## Search over strain along [111] under uniaxial stress for a wanted density of IrSb3 (Im-3)

The question was at which strain along [111] under uniaxial stress the density of IrSb3 (Im-3) reaches 9.258 g/cm³, within 0.006 g/cm³. It was answered by calculations with MACE-MPA-0+D3(BJ) in MACE. Runs can only be carried out at the following settings: -1.6, -0.8, 0, +0.8 and +1.6 %.

At 0 %, the first run gave 9.233 g/cm³.

Because the result so far was too low and stretching a crystal usually lowers its density, -0.8 % was chosen next. It gave 9.260 g/cm³. With this result the target of 9.258 g/cm³ is reached within the tolerance, and the search was ended after two runs.